## Adjusting the biaxial strain in the (0001) plane to reach a target mean nearest-neighbour distance in AlBiO3 (R3m)

For AlBiO3 (R3m), we want to find the biaxial strain in the (0001) plane at which the mean nearest-neighbour distance comes to 1.936 Å, within 0.002 Å. We answer this with calculations using r2SCAN in VASP 6.6.1. To answer this, we work with a short list of settings: -1.5, 0, +1.5 and +3 %. No other settings can be used for the runs.

The search starts at 0 %, where the result is 1.941 Å.

The value so far is too high. We know that stretching a crystal usually moves its atoms apart, so the next setting should lie on the side this points to. We try -1.5 %, which gives 1.933 Å.

The search ends without a matching setting. The target of 1.936 Å lies between the results for -1.5 % and 0 %, which are neighbouring settings, but neither result is within the tolerance. The closer of the two is -1.5 %, with 1.933 Å. A straight line between the two results would reach the target at about -0.9 %.